**Which pressure gives Ta (bcc) the wanted mean nearest-neighbour distance**

Problem: at which pressure does the mean nearest-neighbour distance of Ta (bcc) reach 2.842 Å, within 0.002 Å? I answer this with PBE calculations in CP2K. I can only carry out calculations at 0, 2, 4, 6 and 8 GPa and at no other setting.

Starting at 0 GPa, I get 2.870 Å. 2 GPa is the next setting I try, because the value is too high and pressure usually brings the atoms closer together. It yields 2.860 Å. A linear estimate from the last two runs puts the target at about 5.6 GPa. I use the nearest setting, 6 GPa, and obtain 2.842 Å. This is within the tolerance, so the search ends here after three runs.